To establish the pressure that gives MgGeBiP (R3m) a density of 5.774 g/cm³ (tolerance 0.040 g/cm³), a series of PBE calculations was performed with VASP. Runs are available at 0, 2, 4 and 8 GPa and at no other settings.

The search started at 0 GPa, where the value obtained was 5.297 g/cm³. The next setting, 2 GPa, was selected on physical grounds: the value so far was too low, and pressure raises the density. This run gave 5.561 g/cm³.

A straight line through the last two points reaches the target at about 3.6 GPa. The nearest available setting is 4 GPa, which gave 5.776 g/cm³. With this value inside the tolerance, the search was concluded.